### Finding a crystal with a chosen density of states near the Fermi level among crystals that contain nickel

Which of 13 crystals that contain nickel has a density of states near the Fermi level of 0.32 states/eV per atom, within 0.03 states/eV per atom? The density of states near the Fermi level is calculated for one candidate at a time with PBE in Quantum ESPRESSO. Before these calculations, the structures were relaxed with a different method, PBEsol.

Already available for all candidates is the mean atomic mass, listed here:

| candidate | mean atomic mass (u) |
|---|---|
| ZrNiGe2 (Pmc2_1) | 73.79 |
| Co2NiSi6 (Immm) | 38.34 |
| Al3NiPtRh (P3m1) | 72.94 |
| Mn2FeNi (P4/mmm) | 56.10 |
| Al3Ni (R-3m) | 34.91 |
| FeCo2Ni4Au (Pmm2) | 75.68 |
| NiPdSi2 (P2_1) | 55.32 |
| NiCuSe2S2 (P2/m) | 57.38 |
| NiPt (P4/mmm) | 126.89 |
| AlNiCuIr (P4mm) | 85.36 |
| TaAlCoNi (P4mm) | 81.39 |
| Ni3PdSi3Ge (Pm) | 54.92 |
| InNi2Cu (Amm2) | 73.94 |

Earlier results for crystals that contain nickel show that those with a higher mean atomic mass mostly have a higher density of states near the Fermi level. This guides the choice of the next candidate. The search starts with NiCuSe2S2, whose density of states near the Fermi level comes out as 0.55 states/eV per atom. That is too high, so a crystal with a lower mean atomic mass comes next: Co2NiSi6, whose mean atomic mass is 38.34 u. It gives 0.23 states/eV per atom. That is too low, so a crystal with a higher mean atomic mass comes next: Ni3PdSi3Ge, whose mean atomic mass is 54.92 u. It gives 0.28 states/eV per atom. The result is below the target. The next candidate, Mn2FeNi, has a higher mean atomic mass of 56.10 u and gives 0.94 states/eV per atom. Too high, so NiPdSi2 is tried next, with a lower mean atomic mass of 55.32 u. Its result is 0.31 states/eV per atom. With this result the target is met, and the search among the crystals is complete.